For BaSi2 (P6/mmm) I look for the pressure that brings the volume per atom to 24.128 Å³ within 0.040 Å³. The runs are PBEsol calculations done in VASP. I can only run calculations at the following settings: 0, 0.5, 1, 1.5 and 2 GPa.

Beginning with 0 GPa, I get 24.353 Å³. The value so far is too high. Since pressure lowers the volume per atom, I move to 1 GPa, which gives 23.961 Å³. On a straight line through the last two runs the target lies at about 0.57 GPa, so I go to 0.5 GPa, the nearest setting on offer. It gives 24.151 Å³. The result falls inside the tolerance, and I stop the search at this point.